In this example we search among 11 crystals of space group I-42m. The goal is a band gap of 0.52 eV, within 0.10 eV. We run PBEsol calculations in CP2K, one candidate after another.

We already know the volume per atom for every candidate from earlier calculations. Here they are.

```
candidate   volume per atom (Å³)
Rb2KTaO8                  16.185
Au3PTe4                   29.919
MnAg2GeTe4                25.497
Hf3SnO8                   11.095
Rb3NbSe4                  45.492
Ag3PTe4                   30.435
ZrHf2TiS8                 19.646
K3TaO8                    15.042
Si3Ge4Sn                  23.660
HfZnGa2N4                 12.408
ZrHf2GeO8                 10.776
```

Earlier work on crystals of space group I-42m gives us a hint. If the volume per atom is larger, the band gap is mostly smaller. We follow this hint when choosing.

First we calculate Au3PTe4. The result is 0.00 eV. This falls short of the target. Next we look for a smaller volume per atom. We take MnAg2GeTe4, whose volume per atom is 25.497 Å³. It yields 0.00 eV. The value lies below the target. The next candidate should have a smaller volume per atom. Si3Ge4Sn has 23.660 Å³, and it gives 0.34 eV. The target is higher than this. We move to a crystal with a smaller volume per atom. That is ZrHf2TiS8, at 19.646 Å³. The result is 0.56 eV. That is a match. The crystal meets the target of 0.52 eV, and the search ends after four runs.